## Finding a crystal with a chosen mean nearest-neighbour distance among crystals of space group I-42m

I look for a mean nearest-neighbour distance of 2.52 Å, within 0.04 Å, among 10 crystals of space group I-42m. Each candidate is calculated separately with PET-OMat-S in UPET 0.3.1. The mean atomic mass is known in advance for all candidates:

| candidate | mean atomic mass (u) |
|---|---|
| Be3CoO4 | 18.75 |
| AlCd2AgS4 | 60.99 |
| Ga2NiSe4 | 73.43 |
| Zn2AlAuTe4 | 108.14 |
| Mg2InAgS4 | 49.94 |
| Zr2HfNbO8 | 48.49 |
| In2HgTe4 | 134.38 |
| Al3Co4SiGe4 | 52.94 |
| AlGa2InAs4 | 72.62 |
| SiGe2C5 | 29.17 |

I rely on a trend seen in earlier results for crystals of space group I-42m: a higher mean atomic mass usually means a larger mean nearest-neighbour distance. Starting with Be3CoO4: 1.71 Å. Too low a result was obtained, and the next candidate, Zn2AlAuTe4, was picked for its higher mean atomic mass of 108.14 u. Its result is 2.68 Å. That is above the target. Next is AlGa2InAs4, with a lower mean atomic mass of 72.62 u. Result: 2.51 Å. This crystal meets the target. Done after three runs.